# A wanted density among crystals that contain vanadium

The search covers 11 crystals that contain vanadium and looks for a density of 3.636 g/cm³ ± 0.200 g/cm³. Each candidate gets its own MACE-MPA-0 calculation in MACE. Already known for each candidate is the mean atomic mass, listed here:

| candidate | structure | mean atomic mass (u) |
|---|---|---|
| HfTiTaVSi8 | Cm | 56.91 |
| V2Mn3Ga2Co | R3m | 58.13 |
| VCo2Pt2Ge | P-6m2 | 105.27 |
| V3Mo | Cmcm | 62.19 |
| NbV | Cmmm | 71.92 |
| Ba2ZrVO6 | P4/mmm | 51.28 |
| Hf2Ti2VN5 | I4/mmm | 57.37 |
| VCdO3 | I4/mcm | 42.27 |
| V4AlS8 | F-43m | 37.48 |
| ZrVSe4 | Pc | 76.34 |
| V4AlC3 | P6_3/mmc | 33.35 |

For crystals that contain vanadium, earlier results link a higher mean atomic mass to a higher density in most cases. The search uses this to pick candidates.

For NbV, the first candidate, the calculation gives 7.494 g/cm³. The result exceeds the target. We move to a lower mean atomic mass and pick V4AlS8 (37.48 u), which gives 3.555 g/cm³. This crystal meets the target of 3.636 g/cm³. The search ends after two runs.